The aim is to find the biaxial strain in the (001) plane that brings the volume per atom of VO2 (rutile) to 9.67 Å³, within 0.03 Å³. Each run is a PBE calculation in VASP. For reference, the available settings are -2.4, -1.2, 0, +1.2 and +2.4 %, and no others.

At 0 %, the first calculation yields 9.98 Å³. So far the result is too high, and stretching a crystal usually gives it more volume. The search therefore continues with −2.4 %, and the value becomes 9.67 Å³. This falls within the tolerance, so the search is complete.